## Net spin moment per atom of CoPdO2 (R-3m) as a function of thickness of a film with (11-20) faces

The aim is to find the thickness of a film with (11-20) faces at which CoPdO2 (R-3m) has a net spin moment per atom of 0.13 μB, within 0.01 μB. Method: PBEsol in VASP. The search is limited to 4.2, 5.6, 7 and 8.4 Å, as runs at other settings are not possible.

Starting at 7 Å gives 0.18 μB. The result is too high, and a single run cannot tell which way to move. At 5.6 Å it is 0.21 μB. The last step moved away from the target, so the search turns to 8.4 Å on the other side. It gives 0.13 μB. This meets the target of 0.13 μB within the tolerance, and the search ends after three runs.